**Screening crystals that contain sodium by Debye temperature**

Here 13 crystals that contain sodium are searched for a Debye temperature of 340 K, within 9 K, with one candidate at a time calculated by PET-OMAD-S in UPET 0.3.1.

The mean nearest-neighbour distance of each candidate is known from earlier calculations and is listed below.

| candidate | structure | mean nearest-neighbour distance (Å) |
|---|---|---|
| NaLaS2 | R-3m | 2.90 |
| NaAlS2 | I-42d | 2.39 |
| Na5Mg | P-62m | 3.52 |
| Na3AgBr4 | Pm-3m | 2.92 |
| NaBiS2 | R-3m | 2.84 |
| NaCaP | P-62m | 2.88 |
| Na8MgIn3Pb4 | P-6m2 | 3.16 |
| NaLiGe2 | C2 | 2.68 |
| NaLi2AgS2 | P-4m2 | 2.59 |
| Na2LiRh3O6 | C2/m | 2.11 |
| NaTlSb2Se4 | C2/m | 2.87 |
| Na3Li4AgS4 | P-43m | 2.62 |
| NaScTeS | R3m | 2.75 |

Earlier results for crystals that contain sodium show that those with a larger mean nearest-neighbour distance mostly have a lower Debye temperature, which guides the choice among these candidates. First comes NaBiS2, with a Debye temperature of 256 K. The value falls short, so the choice falls on a smaller mean nearest-neighbour distance: NaLi2AgS2 (2.59 Å) yields 262 K. With the result below the target, NaAlS2 is chosen for its smaller mean nearest-neighbour distance of 2.39 Å. It gives 303 K. By a linear estimate from the last two results, the target corresponds to a mean nearest-neighbour distance of about 2.21 Å. The closest remaining candidate, Na2LiRh3O6 at 2.11 Å, gives 479 K. Taken together, the results so far and the rule guiding the search place the sought crystal at a mean nearest-neighbour distance between 2.11 Å and 2.39 Å. None of the candidates not yet computed falls in that range, so the search closes after four runs without a match. The nearest value came from NaAlS2, at 303 K.